## Mean nearest-neighbour distance of Al2Cu2Au3Pd2 (P3m1) as a function of strain along [0001] under uniaxial stress

At what strain along [0001] under uniaxial stress does the mean nearest-neighbour distance of Al2Cu2Au3Pd2 (P3m1) reach 2.670 Å, within 0.002 Å? Calculations with EAM in LAMMPS answer this. For this search, the available settings are -0.75, 0, +0.75 and +1.5 %. Values in between cannot be calculated.

The first run, at 0 %, gives 2.644 Å. Here the result is too low. It is known that stretching a crystal usually moves its atoms apart. Following this, we try +0.75 %. It yields 2.658 Å. By a straight line through the last two points, the target lies at about +1.39 %. The run at +1.5 %, the nearest setting, gives 2.670 Å. The result matches 2.670 Å within the tolerance. We stop here.

The next table collects the runs described above. Their order is the order in which they were made.

| strain (%) | mean nearest-neighbour distance (Å) |
|---|---|
| 0 | 2.644 |
| 0.75 | 2.658 |
| 1.5 | 2.670 |